**Target ionisation energy in films with (010) faces that contain sulfur: candidate search**

Target: an ionisation energy of 4.775 eV, within 0.050 eV, among 10 films with (010) faces that contain sulfur. Candidates are calculated one at a time with LDA in CP2K. Geometry relaxation was done separately, with PBEsol.

Earlier calculations give the following values of band gap for the candidates.

```
candidate          crystal structure                   film  band gap (eV)
CaZrS3(010)                     Pnma                  3.7 Å            2.0
Ge5Te4S(010)                      Cm                  4.1 Å            0.6
Ga2S3(010)                        Cc                  6.4 Å            1.9
Zn4SeS3(010)                      Cm                  7.7 Å            2.5
NaBS2(010)                    P2_1/c                  8.2 Å            2.0
GaCuSeS(010)                      Cc                 11.5 Å            1.0
Ga10Hg5Se6S4(010)                  –  9 Å, S at the surface            0.8
Ge5Te2Se2S(010)                   Cm                  8.0 Å            0.7
Ge3TeSeS(010)                     Cm                  5.9 Å            0.6
Pb5Te2Se2S(010)                  R3m                  6.6 Å            0.5
```

Guide for the choice: in earlier results on films with (010) faces that contain sulfur, those with a larger band gap mostly had a higher ionisation energy.

Starting with NaBS2(010), the calculation gives 5.112 eV. Above target. Ga2S3(010), whose band gap is smaller at 1.9 eV, gives 6.053 eV. Against the rule of thumb, Ga2S3(010) lies further from the target. So band gap does not decide alone. The search goes on. A candidate with a smaller band gap should bring the value down. The next one is Ge5Te4S(010), whose band gap is 0.6 eV, and it gives 4.745 eV. This is the crystal that was sought. The search ends.